# Candidate search for a specified bulk modulus among crystals that contain cadmium

Among 12 crystals that contain cadmium, a crystal with a bulk modulus of 116.11 GPa, within 6.00 GPa, was sought. Candidates were calculated one after another using SevenNet-0 in SevenNet 0.13.0. Values of formation energy for each candidate, taken from earlier calculations, were as follows.

<table>
<tr><th>candidate</th><th>structure</th><th>formation energy (eV/atom)</th></tr>
<tr><td>MnCdSe2</td><td>I-42d</td><td>-0.53</td></tr>
<tr><td>ZnAl4CdO8</td><td>F-43m</td><td>-2.55</td></tr>
<tr><td>K2CdH4</td><td>I4/mmm</td><td>-0.13</td></tr>
<tr><td>Cd2PbTe2Se</td><td>Imm2</td><td>-0.47</td></tr>
<tr><td>MgIn2Cd2SiO8</td><td>Cm</td><td>-1.79</td></tr>
<tr><td>CaZn2CdO4</td><td>Pm</td><td>-1.70</td></tr>
<tr><td>ZnCd2HgS4</td><td>P3m1</td><td>-0.53</td></tr>
<tr><td>Mg3Zn2CdS6</td><td>Pm</td><td>-1.07</td></tr>
<tr><td>Cd2SeSO8</td><td>Amm2</td><td>-1.15</td></tr>
<tr><td>CdFeCo2</td><td>Heusler</td><td>0.21</td></tr>
<tr><td>CdPb3S4</td><td>Pmmm</td><td>-0.52</td></tr>
<tr><td>K2ZnCdF6</td><td>P4/mmm</td><td>-2.47</td></tr>
</table>

Among crystals that contain cadmium, a higher formation energy had mostly gone with a lower bulk modulus in earlier results, and the choice was guided by this.

The search began with Cd2PbTe2Se, whose bulk modulus came out as 32.95 GPa.

To bring the value up toward the target, MgIn2Cd2SiO8 was taken next for its lower formation energy of -1.79 eV/atom. The result was 125.38 GPa.

A straight line through the last two results gave about -1.66 eV/atom for the formation energy at the target. The candidate left closest to this was CaZn2CdO4, at -1.70 eV/atom, and it gave 81.47 GPa.

Outcome of the search: no match. Following the results and the rule used to choose candidates, the formation energy of the wanted crystal was expected to lie between -1.79 eV/atom and -1.70 eV/atom. No untried candidate was in that window. The closest value, 125.38 GPa, came from MgIn2Cd2SiO8.